For La2TaNbO8 (C2), which biaxial strain in the (100) plane gives a minimum direct gap of 3.835 eV? A result within 0.005 eV counts. We find out with PBEsol in CP2K 2026.2. The crystal structures were relaxed beforehand with a different method, r2SCAN. Pick from -2.25, -1.5, -0.75 and 0 %. Those are the only settings we can run.

We start at −0.75 %. The result is 3.866 eV. We are above the target, but one run gives no direction. The second run, at 0 %, gives 3.908 eV. Draw a straight line through the last two results. It hits the target near −1.30 %. We run at −1.5 %, the closest setting we have, and get 3.835 eV. The search ends here, after three runs, since this result meets the target within the tolerance.